This search looks for the biaxial strain in the (0001) plane that brings the density of KBrO3 (R3m) to 3.302 g/cm³, within 0.004 g/cm³, using r2SCAN in VASP. The settings open to us are limited to 0, +1.2, +2.4 and +3.6 %.

Run one is at +2.4 % and gives 3.246 g/cm³. Stretching a crystal usually lowers its density. With the current value too low, that points to 0 %, which gives 3.303 g/cm³. Target reached within the tolerance after two runs, so no further runs are needed. An interpolation between runs puts exactly 3.302 g/cm³ at about +0.04 %.